Screening crystals that contain molybdenum by shear modulus

Among 13 crystals that contain molybdenum, we look for one with a shear modulus of 134.46 GPa, within 8.00 GPa. The shear modulus is calculated for one candidate at a time with PET-OMat-S in UPET.

Earlier calculations already provide the volume per atom of each candidate, as listed below.

| candidate | structure | volume per atom (Å³) |
|---|---|---|
| CrMoBi4 | P2 | 26.810 |
| WMo5N6 | C2/m | 10.066 |
| W5Mo3 | R32 | 16.276 |
| TiV2MoN4 | P3m1 | 9.273 |
| NbNi6Mo | P2_1/m | 12.077 |
| Re2MoO9 | Cmmm | 15.056 |
| Nb2VMoSi8 | P4/mmm | 14.035 |
| Rb4MoS4 | P-43m | 34.430 |
| TaNbMoC2 | R3m | 12.548 |
| TiTaAlMo | F-43m | 16.499 |
| Hf2MoCN2 | Imm2 | 11.432 |
| Ru3Mo | Cu3Au type | 14.273 |
| Ti3MoSi4 | Pmmm | 14.639 |

Among crystals that contain molybdenum, a larger volume per atom has mostly gone together with a lower shear modulus in earlier results, and the search makes use of this. We start with W5Mo3. Its shear modulus is 116.03 GPa. The last result lies below the target, which calls for a smaller volume per atom. The candidate Ru3Mo, at 14.273 Å³, yields 138.53 GPa. The target of 134.46 GPa has now been reached closely enough, and this crystal ends the search after two runs.